Finding a crystal with a given surface energy among films that contain copper

Aim of this series: pick out, from 14 films that contain copper, a crystal with a surface energy of 2.000 J/m² within 0.040 J/m², calculating one candidate at a time with EAM in LAMMPS 22 Jul 2025.

The mean nearest-neighbour distance of each candidate was already known from earlier calculations:

| candidate | crystal structure | film | mean nearest-neighbour distance (Å) |
|---|---|---|---|
| Co2Ni3Cu2(11-20) | R3m | 6.2 Å | 2.4729 |
| Al3Cu4(100) | C2/m | 12.7 Å | 2.5551 |
| Ti2AlCu(001) | P2_1/m | 22.5 Å | 2.6619 |
| Ni2Cu5(11-20) | R-3m | 3.8 Å | 2.4942 |
| NiCu5(010) | C2/m | 3.6 Å | 2.5068 |
| AlCu5(001) | P2/m | 12.6 Å | 2.5478 |
| Co9Cu(010) | Amm2 | 12.5 Å | 2.4815 |
| CuPd(110) | CsCl type | 6.4 Å | 2.5639 |
| Al2CuAg(100) | Imm2 | 8.7 Å | 2.6833 |
| ZrTiCu2(110) | P4/mmm | 4.4 Å | 2.7407 |
| NiCu4(10-11) | R-3m | 4.3 Å | 2.4475 |
| Cu6Ag(001) | C2/m | 17.2 Å | 2.5425 |
| CoNi2Cu2(110) | I4/mmm | 7.0 Å | 2.4972 |
| Cu2Ag(10-10) | P-3m1 | 11.7 Å | 2.5407 |

For films that contain copper, earlier results showed mean nearest-neighbour distance and surface energy moving in opposite directions: where the mean nearest-neighbour distance was larger, the surface energy was mostly lower. The candidates were chosen accordingly.

1. Started with Cu6Ag(001), which gave 1.650 J/m².
2. Since the value was too low, the next candidate needed a smaller mean nearest-neighbour distance. Co2Ni3Cu2(11-20), at 2.4729 Å, was run and gave 2.010 J/m².

That matched the target of 2.000 J/m² within the tolerance, and the search among crystals stopped here.